The target is an effective hole mass of 1.779 mₑ, within 0.070 mₑ, and the candidates are 12 crystals that contain hafnium. Calculations with PBEsol in VASP are run for one candidate after another.

Earlier calculations provide the band gap for every candidate, as shown in the following table.

| candidate | structure | band gap (eV) |
|---|---|---|
| Hf2InTlO6 | Amm2 | 2.61 |
| HfC5N8 | I-4 | 1.07 |
| HfSi3O8 | P2/m | 1.76 |
| ZrHf2Pb3O9 | Amm2 | 2.58 |
| SrHfO3 | Imma | 3.98 |
| ZrHfSn2O6 | P4mm | 1.29 |
| HfSnSe2S2 | C2 | 0.98 |
| Zr3HfPb4O12 | I4mm | 2.13 |
| HfPdGe | half-Heusler | 0.60 |
| Hf2SN2 | P6_3/mmc | 0.80 |
| Cs2HfS3 | P2_1/m | 1.45 |
| ZrHf2TiO8 | I-4 | 3.42 |

The choice of candidates is guided by earlier results for crystals that contain hafnium: there, a larger band gap mostly comes with a larger effective hole mass.

1. The first crystal to be calculated is Cs2HfS3, and the result is 0.849 mₑ.
2. To bring the value up, the next candidate should have a larger band gap. The choice is Hf2InTlO6, at 2.61 eV, which gives 1.753 mₑ.

With this result inside the tolerance, the crystal is identified, and the workflow stops after two runs.